This search looks for the pressure at which SiO2 (P3_121) has a density of 2.737 g/cm³, within 0.020 g/cm³. Each run uses PBEsol in VASP. Runs are available only at 0, 2, 4 and 8 GPa.

Run one is at 0 GPa and gives 2.578 g/cm³. So far the result is too low. Because pressure raises the density, the search moved to 2 GPa. That run gave 2.725 g/cm³. This value lies close enough to the target of 2.737 g/cm³. The search is complete.